Sn5Se7S3 (P3m1): setting the in-plane stress by biaxial strain in the (0001) plane

Goal of this search: an in-plane stress of −4.9 GPa for Sn5Se7S3 (P3m1), with a tolerance of 0.4 GPa. The setting varied is biaxial strain in the (0001) plane. Calculations use r2SCAN+D3(BJ) in VASP 6.6.1. For this search, the available settings are -3, -1.5, +1.5 and +3 %. Values in between cannot be calculated.

At +3 %, the first run gives 3.7 GPa. We know that more stretching needs more tensile stress. The current value is too high. This points to −1.5 % as the next setting. The result is −2.2 GPa. Draw a straight line through the last two results. It hits the target at about −3.6 %. We run the nearest setting, −3 %, and get −4.8 GPa. That is close enough to −4.9 GPa. The search stops after three runs.